The task is to find the biaxial strain in its plane at which WTeSe (single layer) has a minimum direct gap of 1.56 eV, within 0.01 eV. Calculations with r2SCAN+rVV10, run in VASP 6.6.1, provide the answer. These calculations start from structures that had already been relaxed with PBEsol. The available runs cover -0.5, 0, +0.5 and +1 % and nothing in between.

We start at 0 % and obtain 1.63 eV.

The result lies above the target, and one run cannot tell whether to raise or lower the setting. A second run at +0.5 % probes this and gives 1.56 eV.

This result falls inside the tolerance, and the search stops here.